The aim is to find which of 11 crystals that contain sulfur has a band gap of 3.160 eV, within 0.060 eV. The band gap is calculated for one candidate at a time with PBE0 in VASP 6.6.1. Before these calculations, the structures were relaxed with a different method, r2SCAN. The following table gives the known mean atomic mass of each candidate.

\begin{tabular}{lrr}
\hline
candidate & structure & mean atomic mass (u) \\
\hline
Zn5Te2Se2S & Imm2 & 77 \\
Hf2Sn2Te3Se4S & P1 & 110 \\
BaPdS3 & P6\_3/mmc & 68 \\
CdAg2GeS4 & Pmn2\_1 & 66 \\
CaCu2S2 & I4/mmm & 46 \\
In4SeSO4 & P-6m2 & 63 \\
Zn3Cd3Te4S2 & Pm & 92 \\
K2TlBi3S6 & C2/m & 92 \\
Cd5Te2Se2S & Imm2 & 101 \\
Mg5SeS4 & I-4m2 & 33 \\
AlCuS2 & P6\_3/mmc & 39 \\
\hline
\end{tabular}

The next candidate was chosen using a trend from earlier results for crystals that contain sulfur: a higher mean atomic mass mostly goes with a smaller band gap.

Zn5Te2Se2S is calculated first, with a result of 2.637 eV. Since the value is too low, the next candidate is In4SeSO4, with a lower mean atomic mass of 63 u. Its result is 0.732 eV. The result for In4SeSO4 moved away from the target, against the rule of thumb, so the mean atomic mass is not all that counts. The search continues. Since the value is too low, the next candidate is Mg5SeS4, with a lower mean atomic mass of 33 u. Its result is 4.687 eV. A straight line through the last two results puts the target at a mean atomic mass of about 45 u. Of the remaining candidates, CaCu2S2 comes nearest (46 u), and it gives 2.829 eV. A linear estimate from the last two results points to a mean atomic mass of about 44 u. The closest remaining candidate is AlCuS2, with 39 u, which gives 3.160 eV. This is within the tolerance, and the search ended after five runs with this crystal.